The shear strain between [11-20] and [1-100] is varied for TaNbC2 (P-6m2). The aim is a mean nearest-neighbour distance of 2.250 Å, with a tolerance of 0.001 Å. Quantum ESPRESSO computes each run with PBEsol. The available settings are 0, +1.5, +3 and +4.5 %. No others can be used.

The first run is at 0 %. It gives 2.254 Å. An extreme setting was tried first. The value there is too high. Only one direction is left open. Setting +3 % is run next. It yields 2.246 Å.

From the last two runs, a straight line gives about +1.5 %. We take +1.5 %, the nearest setting. It returns 2.250 Å. The result is close enough to 2.250 Å. No further run is needed.